Which of 8 crystals that contain bismuth has a band gap of 1.950 eV, within 0.200 eV? The band gap is calculated for one candidate at a time with GLLB-SC in GPAW 26.7.0. The calculations use structures relaxed earlier with r2SCAN. The mean atomic mass of each candidate is already known:

\begin{tabular}{lrr}
\hline
candidate & structure & mean atomic mass (u) \\
\hline
Ba2BiSbO6 & R-3 & 70 \\
Cs2AgBiCl6 & Fm-3m & 80 \\
TlBiS2 & R-3m & 119 \\
K3BiCl6 & Fm-3m & 54 \\
NaBiTe2 & I4\_1/amd & 122 \\
Na3Bi & Fm-3m & 69 \\
ScInBi2O6 & R3 & 67 \\
KTi2BiO6 & Fm-3m & 44 \\
\hline
\end{tabular}

Among crystals that contain bismuth, a higher mean atomic mass has mostly gone with a smaller band gap in earlier results. The choice of candidates follows this rule.

Ba2BiSbO6 is taken first and gives 3.391 eV.

To lower the result, Cs2AgBiCl6, with a higher mean atomic mass of 80 u, is calculated next: 3.284 eV.

The value is too high. TlBiS2 is calculated next, because its mean atomic mass of 119 u is higher. The result is 1.267 eV.

No untried candidate has a mean atomic mass between 80 u and 119 u, the interval in which the sought crystal is expected to lie according to the results so far and the rule guiding the search. The search therefore closed with TlBiS2 as the closest case, at 1.267 eV.